## Finding the biaxial strain in the (001) plane that gives LaAlGe (I4_1md) a target volume per atom

The question here is at which biaxial strain in the (001) plane the volume per atom of LaAlGe (I4_1md) reaches 23.3 Å³, within 0.1 Å³. We answer it with revPBE+D3(BJ) calculations in Quantum ESPRESSO 7.5. You can choose from 0, +1.2, +2.4 and +3.6 %. Other settings cannot be run.

The first run, at 0 %, gives 22.5 Å³. So far the value is too low, and stretching a crystal usually gives it more volume. That points to +2.4 % as the next setting, and it gives 23.3 Å³. This is within the tolerance of the target, so the search stops here.